For Na3SbS4 (I-43m), the aim is to find the share of Na replaced by K at which the volume per atom comes to 24.45 Å³, within 0.50 Å³, using SevenNet-l3i5 calculations in SevenNet 0.13.0. Only the settings 0, 33.3, 66.7 and 100 % were available for the runs.

First, 66.7 % is tried, giving 28.15 Å³. The value is too high. Which way to move is not yet known from one run, so 0 % is tried next and gives 23.56 Å³. The results at 0 % and 66.7 % lie on either side of the target. A run at 33.3 %, between them, yields 26.02 Å³. The search ends without a match. Between 0 % and 33.3 %, which are neighbours among the available settings, the result passes the target of 24.45 Å³, yet both values stay outside the tolerance. Of the two, 0 % comes closest, at 23.56 Å³, and linear interpolation places the target near 12 %.